Calculations with GPAW 26.7.0 at the r2SCAN+D3(BJ) level are employed to determine the strain along [010] under uniaxial stress at which the density of Mo2TeSe2S (Pm) equals 6.79 g/cm³ within 0.01 g/cm³. Only the settings -3, -2, -1 and 0 % are accessible to the calculations, which restricts the comparison to these points.

At 0 %, the initial calculation yields 6.74 g/cm³.

The result so far was too low, and since stretching a crystal usually lowers its density, the next run used −1 %, which gave 6.78 g/cm³.

As this result falls within the tolerance around the target of 6.79 g/cm³, the search stopped at this point.